We determine the share of Nb replaced by Ta at which Nb2As3P (C2/m) has a lattice parameter a of 9.3005 Å. The tolerance is 0.0007 Å. Calculations use PBE as implemented in GPAW 26.7.0. Calculations are available only at 0, 25, 50, 75 and 100 %.

At 25 %, the first calculation yields 9.2923 Å.

This value is too low. One run does not show the direction, so we try 0 %. It gives 9.2871 Å.

A linear estimate from the last two runs points to about 64 %. We run the closest available setting, 75 %. This yields 9.2988 Å.

The direction is correct and the distance is not yet sufficient. A run at 100 % returns 9.3006 Å.

The target, 9.3005 Å, is thus met within the tolerance. In total the search took four runs.

The exact value 9.3005 Å corresponds to roughly 98.6 %, by interpolation between the runs.